A target ionisation energy among films with (001) faces that contain germanium

This section describes a search over 13 films with (001) faces that contain germanium. The target is an ionisation energy of 4.839 eV, with a tolerance of 0.100 eV, and each ionisation energy is computed with PBEsol in VASP 6.6.1, one candidate at a time. The table below gives the band gap for each candidate, taken from earlier calculations.

\begin{tabular}{lrrr}
\hline
candidate & crystal structure & film & band gap (eV) \\
\hline
GeSn(001) & Pmma & 6.2 Å, H-capped & 0.65 \\
SiGeSn(001) & C2/m & 10.6 Å, H-capped & 0.78 \\
SiGe(001) & C2/c & 11.1 Å, H-capped & 1.05 \\
MgGeO3(001) & C2/c & 7.6 Å & 1.90 \\
ZrGeO4(001) & I4\_1/a & 10.5 Å & 3.86 \\
GeTe(001) & rock salt & 10.7 Å & 0.50 \\
Hf3Ge2O10(001) & – & 8 Å, Ge at the surface & 2.53 \\
Ti2GeO6(001) & C2 & 11.9 Å & 3.44 \\
TiGeO4(001) & P-42\_1m & 5.9 Å & 2.85 \\
GeO2(001) & P4\_12\_12 & 10.8 Å & 2.13 \\
BaGeO3(001) & P2\_12\_12\_1 & 19.3 Å & 3.43 \\
MgGeO2(001) & Pnma & 10.1 Å & 1.75 \\
SiGeO4(001) & P-42\_1m & 16.7 Å & 1.01 \\
\hline
\end{tabular}

Among films with (001) faces that contain germanium, a larger band gap mostly goes with a higher ionisation energy, according to earlier results. This guided which candidate to try next.

First we calculate GeTe(001) and obtain 4.691 eV. To bring the value up, we take GeSn(001), which has a larger band gap (0.65 eV). This gives 4.904 eV. This is the crystal we were looking for, so the search ends here.